Screening of crystals that contain iron for a target value of volume per atom

This search concerns 10 crystals that contain iron, of which one with a volume per atom within 0.1 Å³ of 10.9 Å³ is to be found. Each candidate is evaluated separately in the chgnet package with CHGNet 0.3.0. The mean atomic mass of each candidate is already known and is listed below.

```
candidate,mean atomic mass (u)
SrFeO3 (cubic perovskite),38.29
ScFeBi2O6 (R3),61.48
LuCrFeO4 (R3m),49.54
GeFe2O4 (spinel),35.47
AlFeO3 (R3c),26.16
FeCo2Si (Heusler),50.45
LaLu2FeO6 (Amm2),64.07
FeCo3 (P-6m2),58.16
RbFeCl3 (P6_3/mmc),49.53
Li3Fe3TeO8 (R-3m),29.60
```

In earlier results for crystals that contain iron, the mean atomic mass and the volume per atom mostly rise together: a higher mean atomic mass goes with a larger volume per atom. This trend is used in selecting the next candidate. A first calculation for LuCrFeO4 gave a volume per atom of 12.7 Å³. Since the value was above the target, SrFeO3 was tried next, with a lower mean atomic mass of 38.29 u. The result was 12.0 Å³. As the last result is too high, GeFe2O4, with a lower mean atomic mass (35.47 u), was calculated next and gave 11.1 Å³. To bring the value down, the search moved to a lower mean atomic mass: Li3Fe3TeO8, with 29.60 u, gave 10.9 Å³. The result lies within the tolerance, and the crystal is taken as the one that was looked for.